# Locating the thickness of a film with (10-10) faces that sets the mean nearest-neighbour distance of InAs (wurtzite)

We sought the thickness of a film with (10-10) faces at which the mean nearest-neighbour distance of InAs (wurtzite) reaches 2.622 Å, within 0.001 Å, using PET-MAD-S 1.6 calculations in UPET 0.3.1. The accessible settings are restricted to 7.5, 11.2, 14.9 and 18.7 Å.

At 7.5 Å, the first calculation gave 2.595 Å. The search began at an extreme setting. That run gave a value below the target. All remaining candidates therefore lie on one side. The next run, at 11.2 Å, gives 2.609 Å. A further step in the same direction, to 14.9 Å, gave 2.617 Å. Since the last step moved toward the target without reaching it, we went on to 18.7 Å. This gave 2.622 Å. This lies within the tolerance of the target value. No further runs are needed.